### Search of crystals that contain silicon for a target effective hole mass

Which of 8 crystals that contain silicon has an effective hole mass of 0.60 mₑ within 0.05 mₑ? Candidates are calculated one at a time with AM05 in VASP 6.6.1. Structural relaxation was done separately, with r2SCAN, prior to these calculations. Known band gaps of the candidates, from earlier calculations, are as follows.

```json
[
  {"candidate": "Ag2SiTe3", "structure": "Cmc2_1", "band gap (eV)": 0.447},
  {"candidate": "ZrSi2GeO8", "structure": "C2/m", "band gap (eV)": 2.953},
  {"candidate": "Si8Ge7C", "structure": "C2", "band gap (eV)": 0.313},
  {"candidate": "BeAl2SiAs4", "structure": "I-42m", "band gap (eV)": 1.126},
  {"candidate": "SiCN2", "structure": "Pmn2_1", "band gap (eV)": 1.516},
  {"candidate": "Si4Ge5Sn", "structure": "I-4", "band gap (eV)": 0.544},
  {"candidate": "TiSi2GeO8", "structure": "C2", "band gap (eV)": 4.418},
  {"candidate": "SiC", "structure": "R3m", "band gap (eV)": 1.842}
]
```

Earlier results for crystals that contain silicon show that a larger band gap mostly goes with a larger effective hole mass. This guides the choice among crystals that contain silicon.

Ag2SiTe3 is calculated first. Its effective hole mass is 0.50 mₑ. Since the value falls short of the target, Si4Ge5Sn is chosen next for its larger band gap of 0.544 eV. Result: 0.12 mₑ. The value for Si4Ge5Sn is further from the target than before, which the rule of thumb does not predict. Other factors besides the band gap apply, and the search proceeds. To raise the value, a crystal with a larger band gap is taken: SiCN2, at 1.516 eV. Its result is 0.57 mₑ. This crystal is the one sought. The search is complete.